## A crystal with the wanted Young's modulus among crystals of space group R3

Here is how I searched 13 crystals of space group R3 for a Young's modulus of 310.1 GPa, within 7.0 GPa. The runs used SevenNet-l3i5 in SevenNet, one candidate at a time.

These are the mean nearest-neighbour distances from earlier calculations, one per candidate.

| candidate | mean nearest-neighbour distance (Å) |
|---|---|
| ScTiBi2O6 | 2.0905 |
| Y3GaO6 | 2.1161 |
| YAlO3 | 1.9953 |
| ScTi2BiO6 | 2.0451 |
| HfZn2GeO6 | 1.9606 |
| ZrZn2GeO6 | 1.9642 |
| Al3GaO6 | 1.8866 |
| Al2Hg3S6 | 2.3566 |
| PbSb2O6 | 2.0772 |
| TiZn2GeO6 | 1.9203 |
| Co3IrSi3Ge | 2.3390 |
| ScGa3O6 | 1.9628 |
| ZrTiMn2O6 | 2.0115 |

The choice follows a trend seen for crystals of space group R3: where the mean nearest-neighbour distance is larger, the Young's modulus is mostly lower.

TiZn2GeO6 came first, with a result of 204.1 GPa. Too low. Next was Al3GaO6, with a smaller mean nearest-neighbour distance of 1.8866 Å. The result was 308.8 GPa. This one fits, so I stopped here.